At which strain along [100] under uniaxial stress does the volume per atom of VMo4 (Fmmm) come to 15.163 Å³, within 0.020 Å³? I answered this with PBE calculations in Quantum ESPRESSO. The settings are limited to -4.5, -3, -1.5 and 0 %, so any run has to use one of them.

The search began at 0 %, with a result of 15.275 Å³.

The value so far is too high. Since stretching a crystal usually gives it more volume, I moved to −1.5 %, which gave 15.162 Å³. Since this lies within the tolerance, no further runs were needed. The search took two runs in total.